Question: for which thickness of a film with (001) faces is the mean nearest-neighbour distance of ScN (rock salt) equal to 2.216 Å, within 0.004 Å? I settle it with calculations at the PBE level in VASP 6.6.1. Only the following settings can be computed: 4.5, 9, 13.6 and 18.1 Å.

Starting at 18.1 Å, I get 2.227 Å.

Starting from the extreme setting gave a value that is too high, so I move inward to 13.6 Å. The result is 2.216 Å. That is close enough to the target of 2.216 Å, and I stop.